A search is made among 13 crystals of space group P3m1 for an elastic constant C13 of 34 GPa, within 2 GPa. One candidate at a time is calculated, with PET-MAD-S 1.6 in UPET 0.3.1. Known mean nearest-neighbour distance of the candidates, from previous calculations:

| candidate | mean nearest-neighbour distance (Å) |
|---|---|
| Ge4SnC | 2.2725 |
| TiNbB | 2.2285 |
| BaZn2TeC | 2.4049 |
| Al2InSb3 | 2.6946 |
| Ti2AlAg | 2.8051 |
| Zn5Cd3S8 | 2.3754 |
| Mg3Te2Se | 2.6862 |
| Al3SbAsN | 2.2323 |
| CuAgIrRu | 2.6444 |
| Mg6Se5S | 2.5417 |
| ZrSi3Ge2C2 | 2.1177 |
| ScAl5N6 | 1.9070 |
| InB5Sb4As2 | 2.2179 |

Previous results for crystals of space group P3m1 indicate that a larger mean nearest-neighbour distance mostly comes with a lower elastic constant C13. Candidates were chosen with this in mind.

Al3SbAsN is calculated first. Its elastic constant C13 comes out as 52 GPa.

The value lies above the target. A larger mean nearest-neighbour distance is therefore sought, and BaZn2TeC, at 2.4049 Å, gives 35 GPa.

The target of 34 GPa is met by this crystal. The search is complete after two runs.